Among 10 films with (10-10) faces, a crystal with a surface energy of 0.5 J/m² within 0.1 J/m² is sought. The candidates are calculated one after another with PBE in SIESTA.

As a starting point, the mean nearest-neighbour distance of each candidate, as determined in earlier calculations, is shown below.

```
candidate       crystal structure    film  mean nearest-neighbour distance (Å)
HfC(10-10)                 P6_3mc   9.8 Å                                2.151
NiRu(10-10)                  R-3m   5.3 Å                                2.499
Na2BrCl(10-10)               R-3m  10.8 Å                                2.748
GaN(10-10)               wurtzite   8.4 Å                                1.904
PtRh(10-10)                  R-3m   6.3 Å                                2.670
CuPt(10-10)                  R-3m   4.7 Å                                2.560
Zn(10-10)                     hcp   6.9 Å                                2.639
InCuO2(10-10)                R-3m   4.8 Å                                1.904
Na2MgSn(10-10)           P6_3/mmc   4.3 Å                                2.921
ZnAl2(10-10)            CdI2 type  14.5 Å                                2.729
```

For films with (10-10) faces, it is known from earlier results that the surface energy is mostly lower where the mean nearest-neighbour distance is larger. This relation served as a guide in the search.

The first crystal examined is HfC(10-10), and its surface energy is 2.0 J/m². The result lies above the target. Accordingly, Na2BrCl(10-10), whose mean nearest-neighbour distance of 2.748 Å is larger, is calculated next and gives 0.5 J/m². This crystal meets the target within the tolerance and is thus the one being looked for.